### Finding the biaxial strain in the (001) plane that gives MgAl2O4 (spinel) the wanted volume per atom

This search concerns MgAl2O4 (spinel). We want the biaxial strain in the (001) plane at which its volume per atom is 9.691 Å³, within 0.007 Å³. All runs use PET-OMat-S in UPET. Only the settings -1.5, -1, -0.5 and 0 % can be used for the runs.

We start at 0 %. The result is 9.744 Å³.

The value so far is too high. Since stretching a crystal usually gives it more volume, we move to -0.5 %. It gives 9.696 Å³. This is within the tolerance, so the search ends.